Which of 8 crystals of space group R3m attains a maximum zone-centre phonon frequency without LO shift of 480.11 cm⁻¹, within a tolerance of 20.00 cm⁻¹? Candidates are calculated in turn, at the LDA level in GPAW 26.7.0. For each candidate, the mean atomic mass is available beforehand, as shown below.

```
candidate  mean atomic mass (u)
AlTlAsP                    84.3
B2PN                       16.7
ZnHgS2                     82.5
HgZnTe2                   130.3
PtPbTeSe                  152.2
Al2PN                      24.7
Ge3C                       57.5
GaInSbAs                   95.3
```

In earlier results for crystals of space group R3m, the mean atomic masses and maximum zone-centre phonon frequencies without LO shift have mostly moved in opposite directions, a higher mean atomic mass usually meaning a lower maximum zone-centre phonon frequency without LO shift. The selection follows this pattern.

1. We begin with GaInSbAs, which gives 250.95 cm⁻¹.
2. To raise the result, a candidate with a lower mean atomic mass is needed, and Ge3C (57.5 u) is calculated next, giving 635.07 cm⁻¹.
3. A straight line through the last two results puts the target at a mean atomic mass of about 72.7 u. Of the remaining candidates, ZnHgS2 comes nearest (82.5 u), and it gives 337.05 cm⁻¹.

No crystal meeting the target of 480.11 cm⁻¹ was found. On the basis of the results and of the rule by which candidates were chosen, its mean atomic mass ought to lie between 57.5 u and 82.5 u. None of the untried candidates falls there, and the closest result, that of ZnHgS2, was 337.05 cm⁻¹.